# On the choice of biaxial strain in the (001) plane that gives Al4CoNi3 (Im-3m) a desired strain normal to the plane

For Al4CoNi3 (Im-3m), the aim is to find the biaxial strain in the (001) plane at which the strain normal to the plane comes to −0.636 % within 0.100 %. Calculations with PBEsol, carried out in the unnamed code, settle the matter. Only the settings -1, -0.5, +0.5 and +1 % are open to calculation, which means that the value in question has to be located within this fixed set.

The search opens with a run at −1 %, which gives 1.514 %. It is known that a crystal that is stretched in a plane usually gets thinner across it. With the current value too high, this fixes the side on which the search must continue, and the run with −0.5 % returned 0.745 %. A linear estimate from the last two results places the target at about +0.40 %, so the next run is made at +0.5 %, the closest setting available, and gives −0.693 %. This lies within the tolerance, and the search ends here.